Worked exercise: setting the volume per atom of HfSeS (P2/m) through the biaxial strain in the (100) plane

Using PBE+D3(BJ) in VASP 6.6.1, we searched for the biaxial strain in the (100) plane at which the volume per atom of HfSeS (P2/m) equalled 23.065 Å³ within 0.060 Å³. The available settings were 0, +0.75, +1.5 and +2.25 %, and no calculations were made between or beyond them.

The first run, at +2.25 %, gave 23.765 Å³.

The result so far was too high. Since stretching a crystal usually gives it more volume, the next run used +1.5 %, which gave 23.493 Å³.

From the last two runs, a linear estimate put the target at about +0.32 %. The nearest setting we could use was 0 %. It gave 22.939 Å³.

Since the results at 0 % and +1.5 % bracketed the target, we tried +0.75 %, which lies between them, and obtained 23.218 Å³.

The settings 0 % and +0.75 % were neighbours, and the target of 23.065 Å³ lay between their results. Neither result fell within the tolerance, so the search ended without a match. The closer of the two was 0 %, with 22.939 Å³. A straight line between the two results reached the target at about +0.34 %.